This search goes through 12 films with (110) faces until one reaches an ionisation energy of 5.841 eV within 0.100 eV. Calculations use HSE06 in VASP, one candidate at a time. Structure relaxation was done earlier, with r2SCAN. Earlier calculations give the following values of band gap for the candidates.

```json
[
  {"candidate": "CsCl(110)", "crystal structure": "CsCl type", "film": "8.4 Å", "band gap (eV)": 5.34},
  {"candidate": "CuPN2(110)", "crystal structure": "I-42d", "film": "9.3 Å", "band gap (eV)": 3.00},
  {"candidate": "AlN(110)", "crystal structure": "rock salt", "film": "15.7 Å", "band gap (eV)": 2.48},
  {"candidate": "HgTe(110)", "crystal structure": "zinc blende", "film": "11.5 Å", "band gap (eV)": 0.96},
  {"candidate": "CsNa2Bi(110)", "crystal structure": "Heusler", "film": "5.7 Å", "band gap (eV)": 0.42},
  {"candidate": "BeSnSb2(110)", "crystal structure": "I-42d", "film": "19.2 Å", "band gap (eV)": 0.46},
  {"candidate": "MgZnO2(110)", "crystal structure": "P4/mmm", "film": "12.7 Å", "band gap (eV)": 2.94},
  {"candidate": "ThPdSn(110)", "crystal structure": "half-Heusler", "film": "14.2 Å", "band gap (eV)": 0.34},
  {"candidate": "SnPbTe2(110)", "crystal structure": "P4/mmm", "film": "9.6 Å", "band gap (eV)": 0.74},
  {"candidate": "AuO(110)", "crystal structure": "P2_1/c", "film": "7.8 Å", "band gap (eV)": 0.73},
  {"candidate": "PbO2(110)", "crystal structure": "rutile", "film": "7.1 Å", "band gap (eV)": 1.34},
  {"candidate": "HgSe(110)", "crystal structure": "zinc blende", "film": "6.5 Å", "band gap (eV)": 1.42}
]
```

Among films with (110) faces, a larger band gap has mostly gone with a higher ionisation energy in earlier results. The search uses this to pick candidates.

1. The search begins with HgTe(110), whose ionisation energy is 5.287 eV.
2. Too low. The next candidate, HgSe(110), has a larger band gap of 1.42 eV and gives 5.795 eV.

With this result, the sought crystal is found and the search is complete.